At what pressure does Ni3Ag3Sn2 (P4mm) attain a volume per atom of 15.521 Å³, to within 0.040 Å³? Calculations with MACE-MPA-0 in MACE are used to answer this. Calculations are available only at the following settings: 0, 2, 4 and 6 GPa.

Starting at 0 GPa, one obtains 16.155 Å³. So far the value is too high. It is known that pressure lowers the volume per atom. The search therefore moves to 4 GPa, and the result is 15.520 Å³. With this result inside the tolerance, the search is complete after two runs. An interpolation between runs places the exact value of 15.521 Å³ at approximately 3.99 GPa.